We search 14 crystals that contain silicon for one with a minimum direct gap of 7.165 eV (to within 0.300 eV), calculating candidates one by one with PBEsol in GPAW. Structural relaxation was done separately, with r2SCAN.

The table below gives the known mean atomic mass of every candidate.

| candidate | mean atomic mass (u) |
|---|---|
| Si7Ge (Amm2) | 34 |
| SnSiO4 (Pc) | 35 |
| Rb2SiF6 (Fm-3m) | 35 |
| HfSi2SnO8 (Imm2) | 40 |
| SiCO4 (P-6m2) | 17 |
| LaScSi2O7 (C2) | 32 |
| Si7Ge (P-4m2) | 34 |
| LiSiBO4 (I-4) | 16 |
| BeSiAs2 (I-42d) | 47 |
| TiFe2Si (Heusler) | 47 |
| Si5Sn3 (P-43m) | 62 |
| MgSiSb2O8 (Amm2) | 35 |
| ScInSiGeO7 (P1) | 34 |
| SiO2 (P3_221) | 20 |

Among crystals that contain silicon, a higher mean atomic mass has mostly gone with a smaller minimum direct gap in earlier results. We use this to pick candidates.

Our first calculation, for Si7Ge (P-4m2), yields 0.630 eV. The value is too low, and SiCO4, having a lower mean atomic mass of 17 u, is therefore examined. It gives 6.008 eV. Since the value falls short, we try LiSiBO4, whose mean atomic mass is lower at 16 u. It gives 7.111 eV. The search ends here, since this crystal is the one that matches 7.165 eV.